Finding a target longitudinal speed of sound within crystals that contain aluminium

Which of 11 crystals that contain aluminium has a longitudinal speed of sound of 7.990 km/s, within 0.100 km/s? I calculate the longitudinal speed of sound with MACE-MPA-0 in MACE, one candidate at a time. Below, the candidates are listed with their known mean atomic mass.

\begin{tabular}{lrr}
\hline
candidate & structure & mean atomic mass (u) \\
\hline
LuAl3O6 & R3 & 35.19 \\
ScAl2 & cubic Laves & 32.97 \\
MgAl4CdO8 & F-43m & 26.62 \\
Al3Cu3AgPt5 & P2/m & 112.90 \\
Al5Co3 & Im-3m & 38.96 \\
AlWS4 & Cmmm & 56.51 \\
ScAlGaN3 & Imm2 & 30.61 \\
VMn2Al & Heusler & 46.95 \\
Al3SbAs2 & Cmcm & 58.76 \\
AlGaS3 & R-3 & 38.58 \\
Al2NiW & Heusler & 74.12 \\
\hline
\end{tabular}

I chose candidates with this in mind: among crystals that contain aluminium, earlier results show that the longitudinal speed of sound is mostly lower where the mean atomic mass is higher.

VMn2Al comes first, and its longitudinal speed of sound is 6.763 km/s. Too low, so next comes MgAl4CdO8 with a lower mean atomic mass of 26.62 u, giving 7.991 km/s. It matches the target of 7.990 km/s, so the search ends with this crystal.